The question addressed is at which biaxial strain in the (001) plane the in-plane stress of MgZn3O4 (I-42m) comes to -1.3 GPa, within 0.1 GPa. It is answered with rigid-ion Morse calculations in LAMMPS 22 Jul 2025. Runs are restricted to -1.5, -0.75, +0.75 and +1.5 %.

The initial calculation is performed at +1.5 % and yields 1.0 GPa. Because more stretching needs more tensile stress, and the value so far is too high, the search was moved to +0.75 %. A value of 0.5 GPa was found. The last two runs, joined by a straight line, point to about -1.95 %. The nearest setting that can be used is -1.5 %, where -1.3 GPa is found. The target of -1.3 GPa is thereby met within the tolerance. No further runs are needed.